The pressure is sought at which Ta2NbVN4 (P3m1) has a density of 9.55 g/cm³, within 0.01 g/cm³, using calculations with r2SCAN in VASP. Calculations are available only at 0, 1.5, 3, 4.5 and 6 GPa.

A first calculation at 0 GPa gives 9.39 g/cm³. The result is too low, and because pressure raises the density, the search moves to 3 GPa, where the value is 9.50 g/cm³.

Drawn through the last two runs, a straight line meets the target at about 4.4 GPa. The next run is at 4.5 GPa, the nearest setting, and gives 9.55 g/cm³. The result meets the target of 9.55 g/cm³ within the tolerance, so the search stops here.